# Selecting among crystals that contain tantalum a crystal with a chosen density

This section shows how to search a set of 11 crystals that contain tantalum for a density of 6.241 g/cm³, within 0.300 g/cm³. The density of each candidate is calculated in turn with PBE in the unnamed code. The following table lists the known mean atomic mass of each crystal.

```
candidate	structure	mean atomic mass (u)
TaAl2	P4/mmm	78
CaTa2	cubic Laves	134
KTaO3	cubic perovskite	54
Ta2SiI2	P6/mmm	129
TaSi2	R3m	79
TiTa5N6	P4/mmm	86
YTaSe3	P6_3/mmc	101
ScTa3F	P4/mmm	121
TaAl4	I4mm	58
Ta2NbO2	P6/mmm	97
TaW5	P4/mmm	183
```

To choose among the candidates, we can draw on earlier results for crystals that contain tantalum. In these, crystals with a higher mean atomic mass mostly have a higher density. For the first run we choose TaSi2, and obtain 6.720 g/cm³. This is too high, so we next choose a crystal with a lower mean atomic mass: TaAl2, whose mean atomic mass is 78 u. It gives 6.082 g/cm³. With this result we have found the crystal we were looking for, and no further candidates need to be examined.